Among 9 crystals of four elements, we look for one with a minimum direct gap of 0.826 eV, within 0.060 eV. The minimum direct gap is calculated for one candidate at a time with PBEsol in VASP 6.6.1.

The table below gives the volume per atom for each candidate, taken from earlier calculations.

```
candidate           volume per atom (Å³)
AlGa2In3P6 (Pm)                     22.7
BaMgSn2O6 (P4/mmm)                  13.3
MgCd3Sn2O8 (Pm)                     12.3
AuPTe2O8 (P2)                       15.4
Zn5TeSeS3 (Imm2)                    21.5
AlGaAg2O4 (R-3m)                    11.4
CsGeI2Cl (Pmm2)                     37.6
ZrHfSi2O8 (Pmmm)                    10.4
Sc4ZrHfO10 (Amm2)                   13.3
```

For crystals of four elements, earlier results suggest a useful rule: where the volume per atom is larger, the minimum direct gap is mostly smaller. This helps decide which candidate to try. First in line is AlGaAg2O4, with a result of 2.282 eV. This is too high, so the next candidate should have a larger volume per atom: Zn5TeSeS3, with 21.5 Å³. It gives 1.120 eV. A linear estimate from the two latest results suggests a volume per atom of roughly 24.1 Å³. Among those not yet tried, AlGa2In3P6 is nearest, with 22.7 Å³. Its result is 1.106 eV. To bring the value down toward the target, we take CsGeI2Cl, with a larger volume per atom of 37.6 Å³. Its result is 0.671 eV. After four runs, the search comes up empty. The results point to a volume per atom somewhere between 22.7 Å³ and 37.6 Å³ for the wanted crystal, but no remaining candidate has one there. The nearest was CsGeI2Cl, at 0.671 eV.